## Matching a wanted band gap within crystals that contain aluminium

The goal is a crystal with a band gap of 2.359 eV. A deviation of up to 0.100 eV is accepted. There are 11 crystals that contain aluminium to choose from. We calculate them one by one with optB86b-vdW in VASP 6.6.1. The geometries come from an earlier relaxation with rVV10. For all candidates, the mean atomic mass is known in advance. It is given below.

| candidate | structure | mean atomic mass (u) |
|---|---|---|
| AlB3N4 | Amm2 | 14.43 |
| AlGaSbN | R3m | 58.12 |
| AlB3P4 | Amm2 | 22.91 |
| AlBN2 | Amm2 | 16.45 |
| Al4B4PN7 | Pm | 17.51 |
| Al4B4AsN7 | Pm | 20.26 |
| Al5BN6 | P-62m | 19.15 |
| AlB3As4 | Amm2 | 44.89 |
| AlB5N6 | P-62m | 13.76 |
| AlN | P-6m2 | 20.49 |
| AlBN2 | Pmma | 16.45 |

Earlier work on crystals that contain aluminium shows a trend. A higher mean atomic mass mostly comes with a smaller band gap. The next candidate is chosen with this in mind.

1. AlN is calculated first. It gives 1.917 eV.
2. Since the result is too low, AlBN2 (Pmma) comes next. Its mean atomic mass of 16.45 u is lower. The calculation gives 2.388 eV.

This meets the target of 2.359 eV, so the search ends here.